From a set of 11 films that contain carbon, a crystal with a surface energy of 3.065 J/m² is sought, with a tolerance of 0.100 J/m². The surface energy is computed for one candidate at a time using SevenNet-0 in SevenNet 0.13.0. Earlier calculations provide the mean nearest-neighbour distance for every candidate, as summarised in the following table.

| candidate | crystal structure | film | mean nearest-neighbour distance (Å) |
|---|---|---|---|
| Nb6C5(110) | C2/m | 9.1 Å | 2.137 |
| HfTa2C3(10-10) | P-3m1 | 8.3 Å | 2.126 |
| HfTaCN(11-20) | R3m | 7.9 Å | 2.135 |
| Ti2Mo2CN(100) | Imm2 | 4.2 Å | 2.030 |
| SiGeC(010) | C2/m | 3.4 Å | 1.717 |
| Hf2CN4(11-20) | P-3m1 | 7.0 Å | 1.686 |
| Al2CS(11-20) | R3m | 3.5 Å | 2.001 |
| TaNbC(11-20) | P3m1 | 6.2 Å | 2.117 |
| ZrHf2C3(10-10) | P-3m1 | 8.5 Å | 2.228 |
| HfTaC2(11-20) | R-3m | 7.9 Å | 2.181 |
| Ti5CN4(010) | Immm | 4.3 Å | 1.992 |

Earlier results for films that contain carbon show that those with a larger mean nearest-neighbour distance mostly have a higher surface energy. This relation is used to guide the choice of candidates.

1. SiGeC(010) is taken as the first candidate. The calculated surface energy is 0.523 J/m².
2. As the result is too low, a candidate with a larger mean nearest-neighbour distance is taken next. For HfTa2C3(10-10) (2.126 Å), the calculation gives 3.409 J/m².
3. From the last two results, a linear estimate indicates a mean nearest-neighbour distance of approximately 2.077 Å. The next candidate is therefore TaNbC(11-20) (2.117 Å), with the result 2.956 J/m².

No candidate remains to be evaluated within the expected interval. The results obtained and the selection rule place the mean nearest-neighbour distance of the wanted crystal between 2.117 Å and 2.126 Å, and no untried candidate lies there. The nearest value found was 2.956 J/m², for TaNbC(11-20).